### Search among crystals that contain titanium for a specified value of the shear modulus

A shear modulus of 162.7 GPa, within 2.0 GPa, is sought among 8 crystals that contain titanium. For this purpose, the candidates are calculated individually with UPET at the PET-MAD-S 1.6 level. The candidates are listed below together with their formation energy, taken from earlier calculations.

```
candidate    structure  formation energy (eV/atom)
Hf3TiAl2C2       P-6m2                     -0.7861
TiIr4RuW2         Pmm2                     -0.4181
Ti3Al2Mo3C4      P-3m1                     -0.5738
HfTi4CN4           R3m                     -1.8076
Zr2TiMoN4         P2/m                     -1.5214
Sc3TiN4          Pm-3m                     -2.1473
Ti2Ta2VC5         R-3m                     -0.8469
TiNbSi4           F222                     -0.5426
```

Earlier results for crystals that contain titanium show that those with a higher formation energy mostly have a lower shear modulus. This was used to guide the choice of candidates.

The first candidate is Ti3Al2Mo3C4, for which a shear modulus of 106.8 GPa is obtained.

With the result below the target, HfTi4CN4 is selected next for its lower formation energy of -1.8076 eV/atom. This yields 164.0 GPa.

This is within the tolerance of the target, 162.7 GPa, and this crystal is therefore identified as the one sought. The search ended after two runs.